Which of 10 crystals of four elements has an elastic constant C13 of 36 GPa, within 2 GPa? To answer this, we calculate the elastic constant C13 of one candidate after another with r2SCAN+D3(BJ) in the unnamed code.

The table below lists the mean nearest-neighbour distance of the candidates, as obtained in earlier calculations.

\begin{tabular}{lr}
\hline
candidate & mean nearest-neighbour distance (Å) \\
\hline
LuBiS2O (P4/nmm) & 2.441 \\
Sr3LiNbO6 (R-3c) & 2.149 \\
Ga4TeSeS2 (P3m1) & 2.428 \\
Sr3LiTaO6 (R-3c) & 2.147 \\
Al4TeSeS2 (P3m1) & 2.435 \\
ScGaAu2S4 (P-3m1) & 2.335 \\
Sr3LiSbO6 (R-3c) & 2.144 \\
Zn2Cd4TeS5 (P3m1) & 2.452 \\
ZnHgTeSe (R3m) & 2.542 \\
YScAlN3 (P3m1) & 2.211 \\
\hline
\end{tabular}

Earlier results for crystals of four elements show that those with a larger mean nearest-neighbour distance mostly have a lower elastic constant C13. This guides the choice of the next candidate.

The search starts at Sr3LiSbO6, whose calculated elastic constant C13 is 48 GPa. The result exceeds the target. We therefore turn to YScAlN3, whose mean nearest-neighbour distance is larger at 2.211 Å, and obtain 97 GPa. Contrary to the guide, the value for YScAlN3 departs from the target. The mean nearest-neighbour distance does not account for everything, and the search is continued. As the result is too high, we proceed to ZnHgTeSe, whose mean nearest-neighbour distance of 2.542 Å is larger. The calculation gives 35 GPa. The result matches the target of 36 GPa within the tolerance, so this is the crystal we were looking for.